The aim is to find, among 8 crystals of space group Immm, one whose bulk modulus is 61.3 GPa within 7.0 GPa. Candidates are done one at a time, with LDA in CP2K.

The table below gives the mean nearest-neighbour distance of each candidate, taken from earlier calculations.

```
candidate  mean nearest-neighbour distance (Å)
Cd3Se2S                                  2.731
SiGeSn2O8                                1.844
AlIn2N3                                  2.155
Sc2AlN3                                  2.107
Ge3Se2S                                  2.697
Pb3Se2S                                  2.944
Sn3Se2S                                  2.891
YSc2N3                                   2.236
```

The candidates are crystals of space group Immm. In earlier results for such crystals, a larger mean nearest-neighbour distance mostly went with a lower bulk modulus. This rule guides the search.

The first candidate is AlIn2N3. Its bulk modulus comes out at 207.9 GPa. Since this exceeds the target, the search moves to a larger mean nearest-neighbour distance. Sn3Se2S has 2.891 Å and gives 60.8 GPa. This crystal matches the target. The search ends after two runs.